**Matching a wanted effective hole mass among crystals that contain iodine**

Which of 13 crystals that contain iodine has an effective hole mass of 1.2 mₑ, to within 0.1 mₑ? We calculate the effective hole mass with optB88-vdW in SIESTA, one candidate at a time.

Below is the minimum direct gap of each candidate, taken from earlier calculations.

```
candidate  structure  minimum direct gap (eV)
SnPb3I8         P3m1                     2.06
KI         rock salt                     4.13
Sc2Te2ICl       P3m1                     1.41
Sb2Te2ICl       P3m1                     0.64
LaIO          P4/nmm                     3.18
YIO           P4/nmm                     3.64
CsGeI2Cl        Pmm2                     0.79
CsGeI2Br        Pmm2                     0.73
Ca3SnI8         P3m1                     2.36
InTeI         P2_1/c                     0.91
RbPbI2Br        Pmmm                     2.33
HfIN            R-3m                     2.12
K2MgI4        I4/mmm                     2.78
```

We let earlier results for crystals that contain iodine guide the choice. In those, a larger minimum direct gap mostly came with a larger effective hole mass.

We begin with CsGeI2Cl, for which the calculation gives 0.1 mₑ. The result is below the target. We therefore try K2MgI4, with a larger minimum direct gap of 2.78 eV, and obtain 1.2 mₑ. This crystal meets the requirement, which completes the search.